Finding the share of Cd replaced by Hg at which Cd5Te4Se (I-4) reaches a target formation energy

For Cd5Te4Se (I-4), the share of Cd replaced by Hg is varied until the formation energy comes to −0.3724 eV/atom, within 0.0200 eV/atom. The calculations use PET-MAD-S 1.6 in UPET. Runs are possible at 0, 20, 60, 80 and 100 % only.

Starting at 0 % gives −0.6130 eV/atom. Too low at the extreme setting, so the next run moves inward. At 60 % the result is −0.3772 eV/atom. This matches the target within tolerance. Two runs in total.